Question: which of 14 crystals of space group I-42m has a minimum direct gap of 3.86 eV, within 0.20 eV? We calculate the minimum direct gap with HSE06 in VASP, one candidate at a time. The geometries come from an earlier relaxation with PBEsol, not from the method used for the values. The table lists the known mean atomic mass of each candidate.

| candidate | mean atomic mass (u) |
|---|---|
| CdCu2SnSe4 | 84.26 |
| ZrHf2TiO8 | 52.01 |
| Zr3HfO8 | 48.35 |
| KLaTi2O6 | 36.97 |
| TiCu4S4 | 47.81 |
| Ga4SbAs3 | 78.18 |
| Hf3TiO8 | 59.28 |
| CsLaSn2O6 | 60.52 |
| KNa2AsO4 | 28.00 |
| Al4SbAs3 | 56.81 |
| Hf3SnO8 | 65.18 |
| ScAl2BiO6 | 40.39 |
| HfTi3O8 | 37.51 |
| In4SbAs3 | 100.73 |

The choice is guided by earlier results for crystals of space group I-42m, in which a higher mean atomic mass mostly meant a smaller minimum direct gap.

1. The first run, for HfTi3O8, gives 4.07 eV.
2. The result is above the target, so we move to a higher mean atomic mass. TiCu4S4 has 47.81 u and gives 2.77 eV.
3. A linear estimate puts the required mean atomic mass at about 39.17 u. Among the remaining crystals ScAl2BiO6, at 40.39 u, is nearest. Its result is 3.76 eV.

So this is the crystal we were looking for.